Calculations with optB88-vdW in CP2K 2026.2 determine at which strain along [1-100] under uniaxial stress the transverse strain of HgCdSe2 (P3m1) comes to -0.94 % within 0.09 %. The available settings are limited to -2.4, -1.2, +1.2 and +2.4 %.

The first run, at -2.4 %, gives 0.91 %.

The current value is too high. Since a crystal that is stretched in one direction usually shrinks across it, the next run uses +1.2 % and gives -0.46 %.

A straight line through the last two runs reaches the target at about +2.5 %. The nearest available setting is +2.4 %, which gives -0.91 %.

This lies within the tolerance of the target, and the search ends here.